Here we search 10 crystals of the Cu3Au type for a density of 10.8 g/cm³, allowing 0.6 g/cm³ either way. Every calculation is an LDA run in VASP, made for one candidate before moving on.

We start from the following table, which gives the known mean atomic mass of each candidate.

| candidate | mean atomic mass (u) |
|---|---|
| TiRh3 | 89.15 |
| Ca3Mg | 36.13 |
| Hg3Pt | 199.21 |
| SrCa3 | 51.96 |
| HfIr3 | 188.79 |
| Ti3Ag | 62.87 |
| LiTi3 | 37.64 |
| SrBe3 | 28.66 |
| SrMg3 | 40.13 |
| AlFe3 | 48.63 |

In earlier results for crystals of the Cu3Au type, those with a higher mean atomic mass have mostly had a higher density, so we choose candidates with this in mind.

Starting with HfIr3, the calculation gives 21.1 g/cm³. That is too high, so we turn to a crystal with a lower mean atomic mass: TiRh3, whose mean atomic mass is 89.15 u. It gives 11.0 g/cm³. This is the crystal that meets the target of 10.8 g/cm³, and we stop after two runs.